### Mean nearest-neighbour distance of Al2SeS (R3m) as a function of pressure

The aim here is to find the pressure at which Al2SeS (R3m) has a mean nearest-neighbour distance of 2.3543 Å, give or take 0.0020 Å. Each run uses r2SCAN+rVV10 in VASP. Runs can be done only at 0, 1.5, 3 and 4.5 GPa, and at no other settings.

The first run, at 0 GPa, gives 2.3771 Å.
The value so far is too high. Since pressure usually brings the atoms closer together, the next run uses 3 GPa, which gives 2.3540 Å.
Close enough to 2.3543 Å, so no further runs are needed.
Interpolated between the runs, the precise target of 2.3543 Å corresponds to about 2.96 GPa.